One candidate at a time, PET-OMat-S calculations in UPET 0.3.1 give the elastic constant C11 of 11 crystals of space group P-62m that contain phosphorus, with the aim of reaching 251 GPa within 10 GPa.

Values of the mean nearest-neighbour distance for all candidates come from earlier calculations and are shown here.

| candidate | mean nearest-neighbour distance (Å) |
|---|---|
| Ti3P2S3 | 2.443 |
| CuPdP | 2.398 |
| CrFeNi2P2 | 2.252 |
| FeCoP | 2.212 |
| Ga2Ni6P | 2.307 |
| PdPtP | 2.383 |
| SrLiP | 2.897 |
| NiReP | 2.263 |
| CrGaP | 2.431 |
| CaLiP | 2.763 |
| Hf3P2S3 | 2.564 |

Since earlier results for crystals of space group P-62m that contain phosphorus show that those with a larger mean nearest-neighbour distance mostly have a lower elastic constant C11, the mean nearest-neighbour distance of each candidate offered a guide to where its elastic constant C11 would lie.

Starting with NiReP, the calculation gives 428 GPa. The result lies above the target. The next candidate therefore has a larger mean nearest-neighbour distance: Hf3P2S3, at 2.564 Å, which gives 232 GPa. The result is too low. Turning to a smaller mean nearest-neighbour distance, the next candidate is CrGaP (2.431 Å), which gives 217 GPa. With CrGaP, the result moved in the wrong direction, so the mean nearest-neighbour distance does not fully determine the outcome. The search continues from here. With the value too low, a candidate with a smaller mean nearest-neighbour distance follows. PdPtP, whose mean nearest-neighbour distance is 2.383 Å, gives 179 GPa. The result for PdPtP moved away from the target, against the rule of thumb, so the mean nearest-neighbour distance is not all that counts. The search continues. With the value too low, a candidate with a smaller mean nearest-neighbour distance follows. Ga2Ni6P, whose mean nearest-neighbour distance is 2.307 Å, gives 253 GPa. This crystal is the one that was looked for, and the search ends after five runs.